# Exercise: screening crystals that contain germanium for a chosen density

I look among 10 crystals that contain germanium for one with a density of 7.5 g/cm³, within 0.2 g/cm³. Each candidate is calculated separately with PET-MAD-S 1.6 in UPET. The mean atomic mass is known for all candidates. The table below shows it.

```json
[
  {"candidate": "GePb (I-4m2)", "mean atomic mass (u)": 140},
  {"candidate": "W5Si7Ge3 (Fmm2)", "mean atomic mass (u)": 89},
  {"candidate": "Si2Ge (I-4m2)", "mean atomic mass (u)": 43},
  {"candidate": "Ag2GePbS4 (Aem2)", "mean atomic mass (u)": 78},
  {"candidate": "GeSn5N8 (I-4)", "mean atomic mass (u)": 56},
  {"candidate": "HfGe5N8 (R-3m)", "mean atomic mass (u)": 47},
  {"candidate": "HfSiGe2O8 (Immm)", "mean atomic mass (u)": 40},
  {"candidate": "Ca2Ge3Pb3 (P-4m2)", "mean atomic mass (u)": 115},
  {"candidate": "Pd7Si2Ge2 (P3m1)", "mean atomic mass (u)": 86},
  {"candidate": "TiVSi3Ge (C2)", "mean atomic mass (u)": 43}
]
```

To pick candidates, I rely on what earlier results show for crystals that contain germanium: those with a higher mean atomic mass mostly have a higher density.

Starting with Ag2GePbS4, I find 5.2 g/cm³. Since the value is too low, I move to Ca2Ge3Pb3, whose mean atomic mass is higher at 115 u. The result is 7.6 g/cm³. With this result I have found the crystal I was looking for.